For MgSe (wurtzite), the share of Mg replaced by Ca is sought at which the mean nearest-neighbour distance equals 2.78 Å within a tolerance of 0.02 Å. The mean nearest-neighbour distance is calculated with PBEsol using the unnamed plane-wave code. Calculations are available only at 0, 25, 50, 75 and 100 %.

Starting at 0 %, the calculation gives 2.57 Å. A value that is too low at the very edge of the range leaves only one direction open. Accordingly, 25 % is tried next, with a result of 2.59 Å. The result approached the target without reaching it, so the search continues in the same direction. At 50 % the value is 2.67 Å. A straight line through the last two runs reaches the target at about 84 %. The nearest available setting lies at 75 %, where the result is 2.77 Å. The value is thus close enough to the target of 2.78 Å, and the search concludes.